I looked for the share of Au replaced by Pt that gives GaAu (C2) a density of 12.88 g/cm³, allowing 0.07 g/cm³ either way. The calculations use PBEsol in GPAW. The available runs cover 0, 33.3, 66.7 and 100 % and nothing in between.

Starting at 0 %, I obtain 11.97 g/cm³. My first run used a setting at one end of the available range, and the value came out too low. That left only the settings on one side. I ran 66.7 % next, and it gave 12.72 g/cm³.

Right direction, but not far enough. At 100 % the result is 13.06 g/cm³. No available setting hits the target of 12.88 g/cm³ within the tolerance. It lies between the results of 66.7 % and 100 %, which are next to each other. Of these two, 66.7 % comes closest, giving 12.72 g/cm³. By a straight line between them, the target would be reached at about 82 %.